We look for the biaxial strain in the (001) plane that gives W2MoO9 (Cmmm) a density of 5.425 g/cm³, within 0.020 g/cm³. Each run is a PBE calculation in CP2K. The available settings are 0, +1.2, +2.4 and +3.6 %. No other values can be used.

We start at 0 %. The result is 5.543 g/cm³. The current value is too high. Because stretching a crystal usually lowers its density, the next setting is +2.4 %. This run gives 5.300 g/cm³. A linear estimate from the last two runs gives about +1.2 %. The nearest setting available is +1.2 %. There we get 5.419 g/cm³. That meets the target of 5.425 g/cm³. No more runs are needed.